Which of 11 crystals that contain barium has a Young's modulus of 33.88 GPa, within 7.00 GPa, is determined with MACE-MPA-0 in MACE, the Young's modulus being calculated for one candidate at a time.

Values of the mean nearest-neighbour distance, obtained in earlier calculations, are given for each candidate in the following table.

| candidate | structure | mean nearest-neighbour distance (Å) |
|---|---|---|
| BaFe2SbP | I4mm | 2.49 |
| BaF2 | fluorite | 2.73 |
| Ba2Zr4SnPbO12 | Amm2 | 2.19 |
| BaSr2Hf3O9 | P4/mmm | 2.24 |
| Ba3ZrRu2O9 | P4/mmm | 2.21 |
| Ba2TiSnO6 | Fm-3m | 2.19 |
| Ba2VSbO6 | P4/mmm | 2.19 |
| BaSrTiRuO6 | P4_2/mmc | 2.16 |
| Ba2ZrHfAg4O8 | P-1 | 2.15 |
| BaSrSn | Imm2 | 3.49 |
| Ba2Si3 | Imm2 | 2.75 |

Earlier results for crystals that contain barium indicate that a larger mean nearest-neighbour distance mostly comes with a lower Young's modulus, and the candidates are chosen with this in mind. A Young's modulus of 112.82 GPa is obtained for the first candidate, BaFe2SbP. Since the target has been exceeded, Ba2Si3 is chosen for its larger mean nearest-neighbour distance of 2.75 Å, and it gives 42.94 GPa. The result exceeds the target, and a candidate with a larger mean nearest-neighbour distance is therefore chosen, namely BaSrSn (3.49 Å). It yields 32.69 GPa. This crystal matches the target of 33.88 GPa, and the search is stopped.